## Finding the biaxial strain in the (100) plane that gives KNbCuN2 (P-4m2) a chosen density

Let me now determine at which biaxial strain in the (100) plane the density of KNbCuN2 (P-4m2) equals 4.28 g/cm³ to within 0.01 g/cm³. I calculate it with PBE, running CP2K 2026.2. The runs I have available cover -0.8, 0, +0.8 and +1.6 % and nothing in between.

Starting at 0 %, I find 4.23 g/cm³. I have a value that is too low. Because stretching a crystal usually lowers its density, the next setting to try is -0.8 %, and it yields 4.27 g/cm³. This is near enough to 4.28 g/cm³, and the search is finished.